**Biaxial strain in the (10-10) plane and the volume per atom of AlAgS2 (P3m1)**

For AlAgS2 (P3m1), the aim is a volume per atom of 17.839 Å³ within 0.020 Å³, reached by varying the biaxial strain in the (10-10) plane. The runs use SCAN+rVV10 in VASP. Runs can be carried out at -1, -0.5, 0, +0.5 and +1 %, and at no other setting.

The opening run is made at −0.5 % and gives 17.932 Å³. It is known that stretching a crystal usually gives it more volume. As the result so far is too high, the search moves to −1 %, where the value is 17.830 Å³. The target of 17.839 Å³ is thereby met within the tolerance, and the search ends after two runs.